**Progress on adjusting biaxial strain in the (11-20) plane to bring the band gap of ZnO (wurtzite) to a target value**

For ZnO (wurtzite), the task is to tune the biaxial strain in the (11-20) plane until the band gap is 2.34 eV, within 0.01 eV. Each setting is calculated with HSE06@PBE in GPAW. We did not relax the structures with the same method. They had been relaxed with PBE before these calculations. The setup allows runs at -3, -1.5, 0, +1.5 and +3 % only, and nothing in between.

A first run at 0 % yields 2.45 eV. The value is above the target. With only one point we cannot yet see the direction, so the next run was at +1.5 %, giving 2.34 eV. This lies close enough to the target value of 2.34 eV, so no further runs are needed.